# Search among crystals of space group Pna2_1 for a given mean nearest-neighbour distance

The 8 crystals of space group Pna2_1 considered here are calculated one at a time with PBE in CP2K, until one gives a mean nearest-neighbour distance of 2.089 Å within 0.020 Å. The known mean atomic masses of the candidates are as follows.

| candidate | mean atomic mass (u) |
|---|---|
| SiO2 | 20.0 |
| CdAs2 | 87.4 |
| MgSiN2 | 20.1 |
| SnO2 | 50.2 |
| CO2 | 14.7 |
| VWC | 82.3 |
| ZnGeN2 | 41.5 |
| GeO2 | 34.9 |

For crystals of space group Pna2_1, earlier calculations indicate that the mean nearest-neighbour distance is mostly larger where the mean atomic mass is higher. The selection of candidates follows this trend.

For CO2, the first candidate, the mean nearest-neighbour distance comes out at 1.395 Å. The result falls short of the target. The next candidate is therefore CdAs2, whose mean atomic mass is higher at 87.4 u, and it yields 2.531 Å. A straight line through the last two results puts the target at a mean atomic mass of about 59.1 u. Of the candidates left, SnO2 comes nearest (50.2 u), and it gives 1.972 Å. With the result below the target, VWC follows, having a mean atomic mass of 82.3 u, which is higher. Its result is 2.037 Å. The mean atomic mass of the wanted crystal should lie between 82.3 u and 87.4 u, on the evidence of the results so far and the rule behind the search. No untried candidate is to be found there, so the search stopped after four runs. The nearest result was 2.037 Å, for VWC.